The task here is to find the strain along [010] under uniaxial stress at which In3AuSn (Cm) has a volume per atom of 26.349 Å³, allowing 0.006 Å³ either way. The calculations use PBE in VASP. I can only run the calculation at the following settings: -3, -2, -1 and 0 %.

I start with a run at 0 % and obtain 26.391 Å³.

My result is too high at this point. Since stretching a crystal usually gives it more volume, the next setting should be -1 %. It gives 26.350 Å³. That meets the tolerance, and the search is complete.